Using VASP and LAK, the effective electron mass of 11 crystals of space group I-4m2 is calculated candidate by candidate until one reaches 0.29 mₑ within 0.02 mₑ.

For each candidate, the band gap from earlier calculations is listed here.

| candidate | band gap (eV) |
|---|---|
| Ga2In3P5 | 1.610 |
| ScNbSi2O8 | 3.297 |
| Si5Sn | 0.794 |
| Si2C3 | 1.973 |
| Ga3As2P | 1.470 |
| Al2In3P5 | 2.050 |
| Hf2SiGeO8 | 5.741 |
| Ga2InB2N5 | 2.177 |
| Ga5As4P | 1.269 |
| Ga2BP3 | 1.284 |
| Al5Sb3As2 | 1.366 |

Among crystals of space group I-4m2, earlier results show that the effective electron mass is mostly larger where the band gap is larger. This rule guides the search.

1. We begin with Al2In3P5 and obtain 0.22 mₑ.
2. As the value falls short of the target, the next candidate should have a larger band gap. This is Ga2InB2N5, at 2.177 eV, which gives 0.29 mₑ.

That result matches the target of 0.29 mₑ, and the search stops after two runs.